Calculations with r2SCAN in the unnamed code show at which pressure the mean nearest-neighbour distance of Lu2Si2O7 (C2/m) comes to 1.7113 Å, within 0.0020 Å. The calculations can be done at 0, 4, 8, 12 and 16 GPa only.

We start at 16 GPa. The result is 1.6966 Å. The value so far is too low. It is known that pressure usually brings the atoms closer together. The next run therefore used 8 GPa and gave 1.7120 Å. This is within the tolerance, and the search ends.